Let's find which of 11 crystals that contain lead reaches a maximum zone-centre phonon frequency without LO shift of 655 cm⁻¹, within 30 cm⁻¹. The maximum zone-centre phonon frequency without LO shift of each candidate comes from MACE-MPA-0 in MACE, one at a time. We can start from what earlier calculations tell us, namely the volume per atom of each candidate:

```
candidate	structure	volume per atom (Å³)
ZnPbTeS	R3m	30.8
BaPb5	P6/mmm	33.9
MgPbTeSe	R3m	28.3
AgAuPb4	I422	26.9
SrPbO3	I4/mcm	15.3
BaIrPbO4	I4mm	15.4
HfSi2PbO8	I-4m2	11.6
PbSb2As2O9	I4/mmm	15.1
CaSn2PbO6	P4/mmm	13.7
MgZnPb2Sb4	I-4	34.9
PbCO3	R3m	14.1
```

We can lean on what is known for crystals that contain lead. There, those with a larger volume per atom have mostly shown a lower maximum zone-centre phonon frequency without LO shift, and this guides the choice.

The first candidate is HfSi2PbO8, which gives 918 cm⁻¹.

Since that's too high, we look for a larger volume per atom. For BaIrPbO4 the volume per atom is 15.4 Å³, and the result is 535 cm⁻¹.

A straight line through the last two results puts the target at a volume per atom of about 14.2 Å³. Of the crystals left, PbCO3 comes nearest with 14.1 Å³, and it gives 1336 cm⁻¹.

We're over the target, so the next candidate should have a larger volume per atom. SrPbO3 has 15.3 Å³, and it comes out at 640 cm⁻¹.

That is within the tolerance, so this crystal is the one we were looking for, found after four runs.